## Determination of the biaxial strain in the (001) plane at which BaSr2Sn3O9 (P4/mmm) attains a target strain normal to the plane

The question addressed was at which biaxial strain in the (001) plane the strain normal to the plane of BaSr2Sn3O9 (P4/mmm) attains −0.846 %, within 0.090 %. It was answered by PBEsol calculations performed with VASP. No runs can be carried out except at -1.6, -0.8, +0.8 and +1.6 %.

At −1.6 %, a value of 0.932 % was obtained in the first run. So far the result is too high. It is known that a crystal that is stretched in a plane usually gets thinner across it. Accordingly, +0.8 % is chosen as the next setting, and −0.430 % is obtained. A linear estimate from the two most recent runs gives about +1.53 %. Since +1.6 % is the nearest available setting, it was used. The result was −0.836 %. The target of −0.846 % is thus met within the tolerance, and the search is ended after three runs.